Question: what biaxial strain in the (0001) plane gives CuPt (R-3m) a Fermi velocity of 7.856 ×10⁵ m/s, within 0.030 ×10⁵ m/s? The runs below use LDA as implemented in VASP. The settings I can compute are limited to -1, -0.5, 0, +0.5 and +1 %.

Run one, at 0 %: 7.681 ×10⁵ m/s. The value falls short of the target. With only one run I cannot tell which way to go, so I try +1 %, which gives 7.329 ×10⁵ m/s. Fitting a straight line to the last two runs, I expect the target near −0.50 %. The run at −0.5 %, the nearest option, gives 7.842 ×10⁵ m/s. This result lies within the tolerance of the target, and I stop after three runs.